The question is at which biaxial strain in the (0001) plane the mean nearest-neighbour distance of GeC (P3m1) reaches 1.8707 Å, within 0.0008 Å. I answered it with rev-vdW-DF2 calculations in VASP. The runs are limited to -3, -2, -1 and 0 %.

At 0 %, the first result is 1.8807 Å. The current value is too high. The relevant fact here is that stretching a crystal usually moves its atoms apart. Following it, the next setting is −1 %. That run gives 1.8757 Å.

A linear estimate through the last two runs points to about −2.0 %. −2 % is the nearest setting available, and it gives 1.8706 Å. This is close enough to 1.8707 Å. The search ends after three runs.

I have put every run in the table below, in order.

```
strain (%)	mean nearest-neighbour distance (Å)
0	1.8807
-1	1.8757
-2	1.8706
```